**Matching a wanted maximum zone-centre phonon frequency without LO shift within crystals that contain arsenic**

The goal is a crystal with a maximum zone-centre phonon frequency without LO shift of 418 cm⁻¹. A deviation of up to 10 cm⁻¹ is accepted. There are 9 crystals that contain arsenic to choose from. We calculate them one by one with PBE in the unnamed plane-wave code. For all candidates, the mean atomic mass is known in advance. It is given below.

```
candidate           mean atomic mass (u)
CaZnAsI (R3m)                      76.82
Pd2BiAs (P-6m2)                   124.19
In2AsP (I-42d)                     83.88
Al4GaAs4P (R3m)                    50.83
AsPS4 (I-4)                        39.02
Ge3Sn3As8 (R3)                     83.81
RuAs2 (Pnnm)                       83.64
Ba2AuPtAs2 (P-6m2)                136.09
Al2SbAs (R3m)                      62.66
```

For crystals that contain arsenic, a higher mean atomic mass mostly goes with a lower maximum zone-centre phonon frequency without LO shift. The search uses this trend to pick candidates.

We start with Ge3Sn3As8. The calculated maximum zone-centre phonon frequency without LO shift is 243 cm⁻¹.

This is too low. So a crystal with a lower mean atomic mass is next: AsPS4, with a mean atomic mass of 39.02 u. It gives 492 cm⁻¹.

By a straight line through the last two results, the target needs a mean atomic mass of about 52.33 u. We pick Al4GaAs4P, whose mean atomic mass of 50.83 u is closest. It gives 424 cm⁻¹.

This meets the target of 418 cm⁻¹, so the search ends here.